## CoSe (NiAs type): the biaxial strain in the (001) plane required for a prescribed maximum atomic spin moment

For CoSe (NiAs type), we searched for the biaxial strain in the (001) plane yielding a maximum atomic spin moment of 0.90 μB within 0.02 μB, with each run calculated at the PBE level in VASP. Runs can be carried out only at -1, 0, +1 and +2 %, with no intermediate settings.

The first run, at 0 %, gives 0.77 μB.
This falls below the target, so a second run at +1 % was needed to see which way to proceed, and it gives 0.89 μB.
Since this is within the tolerance, the search is complete after two runs.